The question is at which biaxial strain in the (0001) plane the minimum direct gap of Lu4Ti3O12 (R-3) reaches 3.16 eV, within 0.02 eV. We answer it with optB88-vdW calculations in SIESTA. One thing to keep in mind: the structures were relaxed beforehand with a different method, r2SCAN. We can only run the calculation at a fixed set of settings, namely -3, -2, -1 and 0 %.

So first we try -1 %. That gives 2.90 eV. That's under the target, and a single run doesn't show the direction. So we try -3 %, and that gives 3.16 eV. This is close enough to the target of 3.16 eV, and we can stop.